Goal: find the biaxial strain in the (010) plane at which Hf2GeSnO8 (Cmmm) has a volume per atom of 11.9 Å³, within 0.1 Å³. We use PBEsol calculations in VASP. The data set covers -1.5, -0.75, 0, +0.75 and +1.5 % and no other settings.

Run 1 is at 0 %. The result is 11.6 Å³.
So far the result is too low. We know that stretching a crystal usually gives it more volume. This points to +1.5 %, which gives 11.9 Å³.
That is within the tolerance. In total the search took two runs.